A worked example: share of Te replaced by S and the entropy at 298 K of CdTe (zinc blende)

Here we search for one setting. What share of Te replaced by S brings the entropy at 298 K of CdTe (zinc blende) to 35.89 J/(K·mol of atoms)? We accept any result within 0.60 J/(K·mol of atoms). The runs use VASP with PBEsol. The answer must come from the settings we can actually run. Those are 0, 25, 50, 75 and 100 %, and only those.

Our starting point is 75 %. There the value is 39.35 J/(K·mol of atoms).

That is too high. One run does not tell us which way to go. So we make a second run, at 100 %. It gives 36.25 J/(K·mol of atoms).

That meets the tolerance. No further runs are needed.